This entry looks for a maximum zone-centre phonon frequency without LO shift of 122 cm⁻¹, to within 10 cm⁻¹, among 9 crystals that contain indium, calculating one candidate at a time with rev-vdW-DF2 in Quantum ESPRESSO. Candidates and their known mean atomic mass:

```json
[
  {"candidate": "In2SeS", "structure": "R3m", "mean atomic mass (u)": 85.17},
  {"candidate": "In2SeS", "structure": "P-6m2", "mean atomic mass (u)": 85.17},
  {"candidate": "In2Ge2O5", "structure": "P-3m1", "mean atomic mass (u)": 50.54},
  {"candidate": "InCd3", "structure": "Cu3Au type", "mean atomic mass (u)": 113.01},
  {"candidate": "In2TeSe", "structure": "R3m", "mean atomic mass (u)": 109.05},
  {"candidate": "InAg3", "structure": "Cu3Au type", "mean atomic mass (u)": 109.61},
  {"candidate": "In2TeSe", "structure": "P-6m2", "mean atomic mass (u)": 109.05},
  {"candidate": "InBAsN", "structure": "Amm2", "mean atomic mass (u)": 53.64},
  {"candidate": "InBr", "structure": "Cmcm", "mean atomic mass (u)": 97.36}
]
```

Within crystals that contain indium, earlier results mostly pair a higher mean atomic mass with a lower maximum zone-centre phonon frequency without LO shift. The selection follows this.

For In2TeSe (R3m), the first candidate, the calculated maximum zone-centre phonon frequency without LO shift is 202 cm⁻¹.

The result lies above the target, so the search moves to a higher mean atomic mass. InCd3, at 113.01 u, gives 122 cm⁻¹.

Found it. This crystal meets the tolerance after two runs.